### In search of the right biaxial strain in the (001) plane: the mean nearest-neighbour distance of CdF2 (fluorite)

Using MS2 in VASP, I looked for the biaxial strain in the (001) plane at which the mean nearest-neighbour distance of CdF2 (fluorite) equals 2.350 Å to within 0.001 Å. The settings available to me were limited to 0, +0.8, +1.6 and +2.4 %.

The first calculation, at +2.4 %, comes out at 2.366 Å.

So far the value was too high. It is well established that stretching a crystal usually moves its atoms apart, so the next setting to try was +0.8 %, and it gave 2.350 Å.

That is close enough to the target of 2.350 Å, so the search ends after two runs.